This search looks for a crystal among 11 crystals of space group P3m1 whose Young's modulus comes to 181.33 GPa, to within 8.00 GPa. Each is calculated in turn with PET-OMat-S in UPET. Earlier calculations supply mean nearest-neighbour distance for all candidates, listed below.

| candidate | mean nearest-neighbour distance (Å) |
|---|---|
| Ga5BP6 | 2.27 |
| Al3CoNiRu | 2.50 |
| Zn4TeS3 | 2.39 |
| In2Ni2Bi | 2.68 |
| In3Bi2P | 2.77 |
| InAgAu4Sn6 | 2.87 |
| AlGa2As2P | 2.43 |
| Co10NiAg | 2.46 |
| Mn2Fe3Co | 2.41 |
| Mg2CdCo3O6 | 2.16 |
| CuAgAu3Sn3 | 2.73 |

For crystals of space group P3m1, a larger mean nearest-neighbour distance has mostly gone with a lower Young's modulus in earlier results. That trend steers the selection.

Starting with Ga5BP6, the Young's modulus comes out as 129.02 GPa. The result is below target, so Mg2CdCo3O6, with a smaller mean nearest-neighbour distance of 2.16 Å, is next. It gives 180.53 GPa. This crystal meets the target within tolerance. The search stops here.